Screening crystals that contain oxygen for a target band gap

Among 15 crystals that contain oxygen, we seek one with a band gap of 1.0 eV ± 0.2 eV, computing candidates in turn with LDA using Quantum ESPRESSO. Structures were relaxed beforehand with r2SCAN. The table gives the known mean atomic mass of every candidate.

| candidate | structure | mean atomic mass (u) |
|---|---|---|
| SrNi2O3 | Cmmm | 42 |
| CdTiO3 | R-3 | 42 |
| In2O3 | Pbcn | 56 |
| Ba4Zr3TiO12 | P4/mmm | 53 |
| Sc3Si2N3O4 | I-4m2 | 25 |
| LiPbBO4 | I-4 | 41 |
| TaNbAl2O8 | Cm | 38 |
| Co2NiCuO4 | P2/m | 38 |
| BaWO3 | cubic perovskite | 74 |
| SiO2 | C222_1 | 20 |
| KScZr2O6 | Amm2 | 36 |
| YSc3O6 | Pmn2_1 | 32 |
| PbO2 | Pbcn | 80 |
| NaLiTaNbO6 | R3 | 40 |
| ScOF | P2_1/c | 27 |

Guided by earlier results, in which crystals that contain oxygen with a higher mean atomic mass mostly show a smaller band gap, the search proceeds accordingly. The calculation begins with Ba4Zr3TiO12 and yields 1.8 eV. To lower the result, the next candidate has a higher mean atomic mass: In2O3 at 56 u, yielding 0.9 eV. The search stops here: this is the crystal sought.